# A search among films that contain iron for a chosen maximum atomic spin moment

Among 8 films that contain iron, one was sought whose maximum atomic spin moment came to 2.3 μB, to within 0.1 μB. The candidates were calculated one by one with LDA, using the unnamed plane-wave code.

Values of the mean nearest-neighbour distance, known for each candidate from earlier work, are given in the table below.

| candidate | crystal structure | film | mean nearest-neighbour distance (Å) |
|---|---|---|---|
| Li2FeNiO4(100) | I-4m2 | 3.9 Å | 1.86 |
| Fe3CoNiPt(11-20) | P3m1 | 6.0 Å | 2.35 |
| FeCo2Pt(010) | C2/m | 6.4 Å | 2.39 |
| FeCoNi(010) | Imm2 | 5.2 Å | 2.40 |
| Fe3CoB2(110) | Fmm2 | 5.3 Å | 2.02 |
| TiFe2(10-10) | P6_3/mmc | 11.9 Å | 2.38 |
| NaFeO2(11-20) | R-3m | 8.6 Å | 1.95 |
| FeCo2Pt3(11-20) | – | 8 Å, Fe at the surface | 2.51 |

Previous results had indicated that, among films that contain iron, a larger mean nearest-neighbour distance usually meant a larger maximum atomic spin moment, and candidates were chosen with this in view.

1. The first crystal calculated was FeCo2Pt(010). Its maximum atomic spin moment came out at 2.8 μB.
2. Since the result was too high, the search moved to Fe3CoB2(110), a crystal with a smaller mean nearest-neighbour distance of 2.02 Å. Its value was 2.3 μB.

It was thus the crystal that had been looked for, with a result matching the target of 2.3 μB.